## Pressure needed for a given lattice parameter a in Co5Ni2SiGe3 (P-6m2)

Runs with PBEsol in VASP are used to find the pressure at which Co5Ni2SiGe3 (P-6m2) reaches a lattice parameter a of 3.8361 Å. A deviation of up to 0.0030 Å is accepted. Runs are possible only at 0, 3, 6, 9 and 12 GPa.

The search begins with a run at 6 GPa, which gives 3.8522 Å. The value so far is too high. We know that pressure usually shortens the lattice parameters. This points to 12 GPa as the next setting. It gives 3.8222 Å. A linear estimate from the last two runs points to about 9.2 GPa. We run at 9 GPa, the closest setting available. The result is 3.8368 Å. The result lies within the tolerance. No further runs are needed.